Here there are 12 crystals that contain bismuth, and the goal is the one whose minimum direct gap comes to 1.5 eV, within 0.1 eV. Each candidate is calculated separately with LDA, using SIESTA 5.4.2. All crystal structures had been relaxed with rVV10 before these calculations were run.

For every candidate the mean atomic mass is already known, and here it is:

```
candidate    structure  mean atomic mass (u)
GeBiSbTe4         R-3m                130.54
GeBi2Te4          R-3m                143.00
GeBi2Sb2Te7       P3m1                135.61
ScBiSb2Te6          Cm                126.31
GeBi4Te7         P-3m1                150.15
Ca2NbBiO6         Pmm2                 47.80
GeBi2Sb2S7        P3m1                 79.88
Sr2NbBiO6         Pmm2                 57.31
NbPb2BiO6         Pmm2                 81.23
Ba2NbBiO6         Pmm2                 67.25
Bi4Se3S3            Pm                116.90
NbSn2BiO6         Pmm2                 63.53
```

We lean on earlier results for crystals that contain bismuth here, which show that those with a higher mean atomic mass mostly have a smaller minimum direct gap.

The first calculation is for Bi4Se3S3, and the result is 1.0 eV. We're below the target, so we pick NbPb2BiO6, whose mean atomic mass of 81.23 u is lower. That gives 1.6 eV. This is the one we wanted, and the search ends after two runs.